Here 13 crystals that contain sulfur are searched for a density of 1.943 g/cm³, within 0.200 g/cm³, with one candidate at a time calculated by rVV10 in the unnamed plane-wave code. The following table gives the known mean atomic mass of each candidate.

| candidate | structure | mean atomic mass (u) |
|---|---|---|
| In8WSe6S | P3m1 | 100.5 |
| SnSO4 | Pnma | 35.8 |
| SnS | Cmcm | 75.4 |
| ZrSn2Se2S4 | C2/m | 68.3 |
| Zr2Hf3SeS9 | Cm | 72.4 |
| MoTeS | Cm | 85.2 |
| Bi2TeSeS | R3m | 131.3 |
| Na2C2SN2O | Pm | 18.3 |
| PS2 | C2/m | 31.7 |
| AlBCS | P3m1 | 20.5 |
| Sc3GeSbS7 | P3m1 | 46.1 |
| TiTeS | P3m1 | 69.2 |
| TaWMoS6 | Cm | 72.6 |

For crystals that contain sulfur, earlier results indicate that the density is mostly higher where the mean atomic mass is higher. The search uses this as a guide. First comes TiTeS, with a density of 4.807 g/cm³. Next, because the value is too high, comes AlBCS, whose mean atomic mass of 20.5 u is lower. Its result is 2.772 g/cm³. Too high a result calls for a lower mean atomic mass, and Na2C2SN2O, with 18.3 u, gives 1.804 g/cm³. Since this is within the tolerance of the target value, this crystal is the one that was looked for, found after three runs.